Which of 10 crystals of two elements has an effective electron mass of 0.292 mₑ, within 0.010 mₑ? We calculate the effective electron mass of one candidate at a time with PBEsol in FLEUR. The atomic positions and cell shapes are relaxed beforehand with PBE.

From earlier calculations, the band gap of each candidate is known. The values are as follows.

```
candidate     structure  band gap (eV)
CdSe           wurtzite          0.416
NaF           CsCl type          5.546
BN             wurtzite          4.989
Y2O3               R-3c          4.374
NaBr          CsCl type          2.805
NaCl          CsCl type          3.836
Li2Te      antifluorite          2.387
NaI           CsCl type          2.186
SnO2           I4_1/amd          1.203
BP             wurtzite          0.912
```

Among crystals of two elements, a larger band gap mostly goes with a larger effective electron mass, according to earlier results. The search uses this to pick its next candidate.

The first candidate is NaCl, and its effective electron mass comes out at 0.365 mₑ. Too high. We turn to NaBr, whose band gap is smaller at 2.805 eV, and obtain 0.287 mₑ. This is the crystal the search is after, found after two runs.